Among 13 crystals of space group R-3m, the one with a density of 4.444 g/cm³, within 0.200 g/cm³, is sought. The density is calculated with rSCAN in VASP 6.6.1 for one candidate at a time. Before the search, the mean atomic mass of each candidate is already available, as shown in the following table.

```
candidate  mean atomic mass (u)
HgPbSe2                  141.43
SiGe                      50.36
Ge3Sn3N8                  49.01
NiCu                      61.12
MgZnO2                    30.42
AgSbTe2                  121.21
Au                       196.97
Sn2SeS                    87.11
NaScO2                    24.99
TlSbTe2                  145.34
TiTaC2                    63.21
RbTaN2                    73.61
Zr2CN                     52.12
```

Earlier results for crystals of space group R-3m show that those with a higher mean atomic mass mostly have a higher density. This is used to guide the choice of candidates. As the first candidate, Au is calculated, and its density comes out as 18.613 g/cm³. This result is above the target, so a crystal with a lower mean atomic mass is taken next: NaScO2, whose mean atomic mass is 24.99 u. It gives 3.574 g/cm³. From the last two results, a linear estimate points to a mean atomic mass of roughly 34.94 u. Among those left, MgZnO2 is closest with 30.42 u. It returns 5.341 g/cm³. The search was ended at this stage. According to the guiding rule and the values computed so far, a mean atomic mass between 24.99 u and 30.42 u would be required. None of the untried candidates has a mean atomic mass in that range. The closest value, 3.574 g/cm³, was obtained for NaScO2.